This search targets a lattice thermal conductivity at 300 K of 86.76 W/(m K), within 0.70 W/(m K), for AlBAs2 (P-4m2). The variable is the pressure, and PET-OMat-S calculations in UPET 0.3.1 supply each value. Runs are available at 0, 2, 4 and 6 GPa and at no other settings.

The search starts at 0 GPa, where the result is 75.77 W/(m K). Because the opening run already sits at the end of the range and falls short of the target, the search can only continue in one direction. The next run uses 4 GPa and yields 87.03 W/(m K). This meets the target of 86.76 W/(m K) within the tolerance, so no further runs are needed. Interpolation between the runs puts exactly 86.76 W/(m K) at about 3.90 GPa.